At what biaxial strain in the (0001) plane does ZrTiInN (P-6m2) have a volume per atom of 15.83 Å³, within 0.02 Å³? MACE-MPA-0 runs in MACE 0.3.16 are used to find out. Runs are possible only at -2.25, -1.5, -0.75 and 0 %.

Run one: 0 %, giving 15.98 Å³. So far the result is too high, and stretching a crystal usually gives it more volume. That points to -0.75 %, which gives 15.84 Å³. Close enough to 15.83 Å³. The search stops after two runs.